## Co3NiSi4 (R3): finding the pressure that gives the wanted lattice parameter c

We want the lattice parameter c of Co3NiSi4 (R3) to be 7.6256 Å, give or take 0.0030 Å. The setting we change is the pressure. Each run is an r2SCAN calculation in VASP. Keep the available settings in mind. They are 0, 1.5, 3 and 6 GPa, and nothing in between.

The first try is at 0 GPa, and it gives 7.6417 Å.

The last value was too high. Since pressure usually shortens the lattice parameters, the right move is toward 3 GPa. The result there is 7.6103 Å.

A straight line through the last two runs reaches the target at about 1.5 GPa. The nearest available setting is 1.5 GPa. It gives 7.6258 Å.

That falls within the tolerance. We are done after three runs.